Which of 11 films that contain tungsten has a density of states near the Fermi level of 0.444 states/eV per atom, within 0.020 states/eV per atom? The density of states near the Fermi level is calculated with r2SCAN in the unnamed plane-wave code, one candidate at a time.

Here is the mean nearest-neighbour distance for each candidate, taken from earlier calculations.

```
candidate        crystal structure                     film  mean nearest-neighbour distance (Å)
WMoN2(10-10)                 P-3m1                    7.3 Å                                2.094
RuW2Mo4(001)                     –  10 Å, Ru at the surface                                2.612
NbWSi2C4(11-20)               P3m1                    4.7 Å                                1.890
Zr3RuW2Si3(010)                  –  12 Å, Si at the surface                                2.591
WSiGe(100)                    I4mm                    6.5 Å                                2.575
WGe(001)                     P2_13                   12.5 Å                                2.512
TaWC(11-20)                   P3m1                    6.1 Å                                2.089
Ta8W(100)                   I4/mmm                    9.8 Å                                2.748
W2SiC(11-20)                 P-6m2                    7.4 Å                                2.200
TaW(100)                         –  11 Å, Ta at the surface                                2.701
Ta2WCN2(010)                  Amm2                   17.5 Å                                2.178
```

The choice is guided by a trend seen earlier for films that contain tungsten: those with a larger mean nearest-neighbour distance tend to have a higher density of states near the Fermi level. The first candidate is Ta2WCN2(010), with a density of states near the Fermi level of 0.244 states/eV per atom. That is too low, so a crystal with a larger mean nearest-neighbour distance is next: WGe(001), whose mean nearest-neighbour distance is 2.512 Å. It gives 0.513 states/eV per atom. Above target. Next is W2SiC(11-20), chosen for its smaller mean nearest-neighbour distance (2.200 Å), and it gives 0.440 states/eV per atom. This crystal fits the target, and the search ends here.